**Finding the pressure that gives TiTaNbC3 (P-3m1) a chosen lattice parameter a**

This part searches for a value of the pressure that brings the lattice parameter a of TiTaNbC3 (P-3m1) to 3.0883 Å. Results within 0.0010 Å count as a match. The method is PBEsol, and the program is VASP 6.6.1. Runs are possible only at the following settings: 0, 2, 4 and 8 GPa.

At 2 GPa, the first run gives 3.1077 Å.

So far the result is too high. Since pressure usually shortens the lattice parameters, the next setting should be 8 GPa. The run with 8 GPa gives 3.0889 Å. This is within the tolerance. The search is complete.